Our aim is a volume per atom of 9.76 Å³ for LuAl2BiO6 (P4/mmm), within 0.02 Å³. The setting to vary is the pressure, and each run is a MACE-MPA-0+D3(BJ) calculation in MACE 0.3.16. Runs can be done at 0, 2.5, 5, 7.5 and 10 GPa, but not at any setting in between or beyond.

The search begins at 0 GPa, with a result of 10.22 Å³. So far the value is too high. Since pressure lowers the volume per atom, the next setting to try is 5 GPa, which gives 9.97 Å³.

From a straight line through the two latest results, the target should be reached at about 9.2 GPa. Running at 10 GPa, the nearest option, gives 9.76 Å³. That meets the target of 9.76 Å³. The search is complete after three runs.

Here is the full list of runs, kept in the order in which we made them.

```
pressure (GPa)  volume per atom (Å³)
0                              10.22
5                               9.97
10                              9.76
```